Selecting, from crystals of space group P6/mmm, a crystal of given density of states near the Fermi level

This section searches 13 crystals of space group P6/mmm for one whose density of states near the Fermi level equals 0.879 states/eV per atom, allowing a deviation of 0.020 states/eV per atom. Each candidate is calculated separately in Quantum ESPRESSO with PBE. The crystal structures used in these calculations had previously been relaxed with PBEsol. Each candidate is listed below together with its mean atomic mass, which is already known.

```
candidate  mean atomic mass (u)
YRu3Si2                   74.71
YIn3Si2                   81.59
YAg3Si2                   78.11
FeB2                      25.82
LaGa2                     92.79
SrGa2                     75.69
LaNi2Si3                  56.76
CrB2                      24.54
RbLi4La                   42.02
BaSi2                     64.50
FeSn                      87.28
ZrTi2                     62.32
IrSn                     155.47
```

For crystals of space group P6/mmm, previous results suggest that the mean atomic mass and the density of states near the Fermi level tend to move in opposite directions: those with a higher mean atomic mass mostly have a lower density of states near the Fermi level. This serves as a guide in the present search.

As the first candidate, FeB2 is calculated, yielding a density of states near the Fermi level of 0.654 states/eV per atom. To raise the result, a candidate with a lower mean atomic mass is selected, namely CrB2 (24.54 u). It yields 0.868 states/eV per atom. This crystal is therefore the one that was sought, and the search ends after two runs.